The task is to find the biaxial strain in the (010) plane that gives TaNbAl2O8 (Cm) an effective hole mass of 2.80 mₑ within 0.02 mₑ. Each run is a PBE calculation in Quantum ESPRESSO. Runs are restricted to the following settings: -2, -1, 0 and +2 %.

The first run is at +2 % and gives 3.20 mₑ. The first result, taken at the outermost setting, exceeded the target. The search can only move one way from there, so -1 % followed, giving 2.84 mₑ. The change was in the right direction but fell short, so I continued to -2 %, which gives 2.80 mₑ. That is within the tolerance, so the search stops here.